At which pressure does the lattice parameter a of BeSnTeC (I2_12_12_1) come to 5.0940 Å, within 0.0050 Å? Calculations with PBEsol in VASP 6.6.1 answer this. Runs are available only at the following settings: 0, 1.5, 3 and 4.5 GPa.

Starting at 4.5 GPa, the calculation gives 5.0006 Å. The value so far is too low. Since pressure usually shortens the lattice parameters, the next setting to try is 1.5 GPa, and it gives 5.0643 Å. A linear estimate from the last two runs points to about 0.1 GPa. The run is made at 0 GPa, the nearest available setting, and yields 5.0960 Å. That is within the tolerance of the target, so the search ends after three runs in total.